For Mn (Fmmm), we seek the pressure at which the mean nearest-neighbour distance comes to 2.358 Å within 0.004 Å, using PET-OMat-S calculations in UPET. Calculations are available only at 0, 5, 10, 15 and 20 GPa, so the answer must be chosen from these settings.

Starting at 0 GPa gives 2.449 Å. The value so far is too high. Since pressure usually brings the atoms closer together, the next run uses 10 GPa, which gives 2.388 Å. A straight line through the two latest results gives about 14.9 GPa for the target. The nearest available setting, 15 GPa, yields 2.372 Å. A linear estimate from the last two results puts the target at about 19.4 GPa, so the run is made at 20 GPa, the closest setting available, and gives 2.359 Å. The target of 2.358 Å is thereby reached within the tolerance, after four runs in total.